Finding the strain along [111] under uniaxial stress that gives V3Ge (Pm-3n) a chosen density of states near the Fermi level

At which strain along [111] under uniaxial stress does the density of states near the Fermi level of V3Ge (Pm-3n) reach 1.542 states/eV per atom, within 0.005 states/eV per atom? Calculations with AM05 in VASP answer this. Before these calculations, the structures had been relaxed with another method, r2SCAN. Calculations are available only at the following settings: 0, +1, +2 and +3 %.

At 0 %, the first calculation gives 1.556 states/eV per atom. Since the first run already sat at one end of the range of settings and its value was too high, the remaining candidates all lie on one side of it. Of these, +2 % comes next, and it gives 1.503 states/eV per atom. The results at 0 % and +2 % enclose the target. We therefore run at +1 %, in between, and get 1.540 states/eV per atom. With this, the target of 1.542 states/eV per atom is met within the tolerance, and the search is complete. If we interpolate between the runs, exactly 1.542 states/eV per atom corresponds to about +0.88 %.